A crystal with a target defect formation energy among lithium vacancies

The aim is to find which of 15 lithium vacancies has a defect formation energy of 1.54 eV, within 0.20 eV. The defect formation energy is calculated for one candidate at a time, with PBEsol in VASP.

The table below lists the outward shift of the neighbours for each candidate. The values come from earlier calculations.

```json
[
  {"candidate": "Li2AlAg", "crystal structure": "F-43m", "defect": "Li vacancy (next to 4 Ag and 4 Li), cell of 31 atoms", "mean outward shift of neighbours (Å)": -0.121},
  {"candidate": "LiMgPtSn", "crystal structure": "F-43m", "defect": "Li vacancy, cell of 31 atoms", "mean outward shift of neighbours (Å)": -0.096},
  {"candidate": "LiAlH4", "crystal structure": "I4_1/a", "defect": "Li vacancy, cell of 59 atoms", "mean outward shift of neighbours (Å)": 0.034},
  {"candidate": "Li2GePbS4", "crystal structure": "I-42m", "defect": "Li vacancy, cell of 31 atoms", "mean outward shift of neighbours (Å)": -0.021},
  {"candidate": "Li3TaO4", "crystal structure": "I-43m", "defect": "Li vacancy, cell of 31 atoms", "mean outward shift of neighbours (Å)": 0.072},
  {"candidate": "Li2TaNbS6", "crystal structure": "R3", "defect": "Li vacancy (site 1 of 2), cell of 29 atoms", "mean outward shift of neighbours (Å)": -0.018},
  {"candidate": "LiInO2", "crystal structure": "I4_1/amd", "defect": "Li vacancy, +1.2% biaxial strain in the (001) plane, cell of 31 atoms", "mean outward shift of neighbours (Å)": 0.119},
  {"candidate": "LiMnO2", "crystal structure": "Fddd", "defect": "Li vacancy, cell of 31 atoms", "mean outward shift of neighbours (Å)": 0.137},
  {"candidate": "LiGa2Pd", "crystal structure": "Heusler", "defect": "Li vacancy, cell of 31 atoms", "mean outward shift of neighbours (Å)": -0.114},
  {"candidate": "NaLiNb2O6", "crystal structure": "R3", "defect": "Li vacancy, cell of 39 atoms", "mean outward shift of neighbours (Å)": 0.116},
  {"candidate": "LiRh", "crystal structure": "WC type", "defect": "Li vacancy, cell of 35 atoms", "mean outward shift of neighbours (Å)": -0.047},
  {"candidate": "Li4ZnRh2Pb", "crystal structure": "R3m", "defect": "Li vacancy (site 4 of 4), cell of 31 atoms", "mean outward shift of neighbours (Å)": -0.063},
  {"candidate": "Li3CrO4", "crystal structure": "Pmn2_1", "defect": "Li vacancy (site 2 of 2), cell of 31 atoms", "mean outward shift of neighbours (Å)": 0.140},
  {"candidate": "LiAuO", "crystal structure": "Cmme", "defect": "Li vacancy, cell of 23 atoms", "mean outward shift of neighbours (Å)": 0.040},
  {"candidate": "LiNO3", "crystal structure": "R-3c", "defect": "Li vacancy, cell of 39 atoms", "mean outward shift of neighbours (Å)": 0.103}
]
```

Earlier results for lithium vacancies point to a relation between outward shift of the neighbours and defect formation energy. A larger outward shift of the neighbours mostly comes with a higher defect formation energy. The search is guided by this relation.

The first candidate, the Li vacancy in Li3TaO4, gives 5.04 eV. The result is above the target. The next candidate, the Li vacancy in Li2AlAg, has a smaller outward shift of the neighbours of -0.121 Å and gives 1.36 eV. With this result, the target of 1.54 eV is met within the tolerance. The crystal sought has thus been found.